### Finding the biaxial strain in the (001) plane at which GaP (zinc blende) reaches a given mean nearest-neighbour distance

At which biaxial strain in the (001) plane does the mean nearest-neighbour distance of GaP (zinc blende) come to 2.4053 Å, to within 0.0010 Å? We answer this question with PBE calculations in CP2K. The admissible settings for a run are 0, +0.8, +1.6 and +2.4 %. No other values can be treated.

A first calculation at 0 % gives a value of 2.3908 Å.

We know from physics that stretching a crystal usually moves its atoms apart. With the present value too low, the appropriate next setting is +0.8 %, and the calculation there gives 2.3983 Å.

From a linear estimate based on the last two runs, the target should be reached at about +1.55 %. The run at +1.6 %, the nearest possible setting, gives 2.4059 Å.

The result therefore meets the target within the tolerance. In total, three runs were needed.